# Finding the pressure that gives Ni3Pt (Cu3Au type) the wanted mean nearest-neighbour distance

So here's the problem: for Ni3Pt (Cu3Au type), what pressure gives a mean nearest-neighbour distance of 2.5762 Å, to within 0.0010 Å? We'll work it out with PBE calculations in Quantum ESPRESSO 7.5. Runs exist for 0, 2, 4 and 6 GPa. Those are the only settings we can pick from.

We start at 0 GPa and get 2.5837 Å. The value so far is too high. We know that pressure usually brings the atoms closer together, so the next setting should lie on the side that corrects this. That points to 4 GPa, which gives 2.5673 Å. A linear estimate from the last two points puts the target near 1.8 GPa. So we go to 2 GPa, the closest available setting, and get 2.5760 Å. That is within the tolerance, so the search ends here, after three runs.